For BiSb3Te3Se3 (R3m), the strain along [100] under uniaxial stress is sought at which the mean nearest-neighbour distance comes to 2.9881 Å, with a tolerance of 0.0001 Å. Each run is a PBE+D3 calculation in SIESTA. Calculations are available only at -1.6, -0.8, 0, +0.8 and +1.6 %.

The initial run is made at 0 % and gives 2.9873 Å. It is known that stretching a crystal usually moves its atoms apart. Given a result that is too low, the search continued with +0.8 %, which gave 2.9877 Å. A linear estimate from the last two runs places the target near +1.60 %. The closest setting that can be used is +1.6 %, and it yields 2.9883 Å. No available setting meets the tolerance. The results for +0.8 % and +1.6 %, which are neighbours, bracket the target of 2.9881 Å without reaching it. Of the two, +1.6 % comes closest at 2.9883 Å. Linear interpolation places the target at about +1.33 %.